Search among crystals of space group Fd-3m that contain oxygen for a given density

Target: a density of 1.954 g/cm³, within 0.200 g/cm³, among 9 crystals of space group Fd-3m that contain oxygen. Calculations run one candidate at a time, with PBE in VASP. Known mean atomic mass of each candidate:

```
candidate  mean atomic mass (u)
CaMgO2                    24.10
MnO2                      28.98
Hg2Ru2O7                  65.03
In2Ge2O7                  44.26
CO2                       14.67
LiO2                      12.98
Ba2Ta2O7                  68.05
AgSbO3                    55.53
Sc2Sn2O7                  39.94
```

The choice follows earlier results for crystals of space group Fd-3m that contain oxygen: those with a higher mean atomic mass mostly have a higher density as well.

Starting with Sc2Sn2O7: 5.470 g/cm³. Since the value is too high, LiO2 is tried next for its lower mean atomic mass of 12.98 u. It gives 1.319 g/cm³. Linear estimate from the last two results: a mean atomic mass of about 17.10 u. Next is CO2 (14.67 u), the closest left, with 2.286 g/cm³. Search closed without a match. The results so far and the search rule put the wanted mean atomic mass between 12.98 u and 14.67 u, but no untried candidate falls in that range. Closest: CO2, at 2.286 g/cm³.